Searching crystals that contain caesium for a given band gap

We want to find, among 10 crystals that contain caesium, a crystal with a band gap of 1.12 eV, allowing 0.20 eV either way. The band gap is calculated one candidate after another with PBEsol in Quantum ESPRESSO. The table below lists, for each candidate, the formation energy obtained in earlier calculations.

```
candidate      structure  formation energy (eV/atom)
CsRb3O4               C2                       −1.06
CsSnBrCl2         P4/mmm                       −1.44
Cs4Cl3F            Pm-3m                       −2.13
Cs2MnHF5            I4mm                       −2.34
CsInS3            P2_1/c                       −0.76
CsCl           rock salt                       −2.03
Cs2Pb2I3Br2Cl       Fmmm                       −1.31
CsKPbO3           P2_1/m                       −1.30
CsRbNaScF6         F-43m                       −3.34
Cs3LiGe4            Pnma                       −0.29
```

Earlier results for crystals that contain caesium show that formation energy and band gap mostly move in opposite directions, so that a higher formation energy tends to go with a smaller value of band gap. We use this to guide the choice among the candidates.

The first candidate is CsCl, and its band gap comes out as 4.89 eV. Since the result is too high, we choose Cs3LiGe4, whose formation energy of −0.29 eV/atom is higher. The calculation gives 1.09 eV. This is the crystal we were looking for, and it took two runs to find it.